The aim is to find, among 17 crystals of space group R32, a crystal whose mean nearest-neighbour distance equals 1.91 Å to within 0.04 Å. Candidates are evaluated successively by PBEsol calculations with VASP. The mean atomic mass of each candidate, already known, is listed below.

```
candidate   mean atomic mass (u)
Al2SnPbO6                     48
LaNi3B4O12                    28
ZnGeO3                        37
LaSc2TiO6                     37
InCu5                         72
CrWMoN3                       62
Na2NbNO6                      25
LaLuAl2O6                     46
HfFe2PbO6                     59
PtMo2                        129
Lu2YTiO6                      58
LaIn2BiO6                     67
ScInB2O6                      28
Mo3AsP2                       71
SnSiO3                        39
SrHf3O6                       72
AlInSe3                       76
```

The choice of the next candidate is informed by earlier results for crystals of space group R32, in which the mean nearest-neighbour distance tends to be larger where the mean atomic mass is higher.

We begin with Lu2YTiO6, for which the mean nearest-neighbour distance comes out as 2.03 Å. This result is too high, so a crystal with a lower mean atomic mass is chosen next: Al2SnPbO6, with a mean atomic mass of 48 u. It gives 1.98 Å. The result being too high, the search proceeds to LaLuAl2O6, whose mean atomic mass of 46 u is lower. It returns 1.97 Å. With the result too high, SnSiO3 is selected for its lower mean atomic mass (39 u). Its calculated value is 1.92 Å. This identifies the crystal sought, and no further candidates need to be examined.